At which share of V replaced by Ta does V (bcc) have a density of 12.294 g/cm³, within 0.500 g/cm³? To find out, we run PBE calculations in ABINIT at several settings. Calculations are available only at 0, 25, 50, 75 and 100 %, so the answer has to be chosen from among these settings.

A first calculation at 25 % yields 9.401 g/cm³. The result falls short of the target, and one run cannot tell us which way to go. A second run at 75 % gives 14.352 g/cm³. Taking the last two runs as points on a straight line puts the target at roughly 54 %. Running at 50 %, as near to that as the settings allow, gives 12.090 g/cm³. The result agrees with 12.294 g/cm³ to within the tolerance, and no further runs are needed.